## Setting the biaxial strain in the (11-20) plane to get the target in-plane stress for GeSn4C3 (P3m1)

To see where the in-plane stress of GeSn4C3 (P3m1) comes to −1.04 GPa within 0.20 GPa, I varied the biaxial strain in the (11-20) plane and calculated each case with PBEsol in GPAW 26.7.0. Runs are possible only at -1.5, -0.75, +0.75 and +1.5 %.

I started at +0.75 % and got 1.42 GPa. The value so far was too high. Since more stretching needs more tensile stress, I knew which side to go to, and the next run at −0.75 % gave −1.06 GPa. This is close enough to −1.04 GPa, and the search ended with that run. Interpolating between the runs, exactly −1.04 GPa would be reached at about −0.738 %.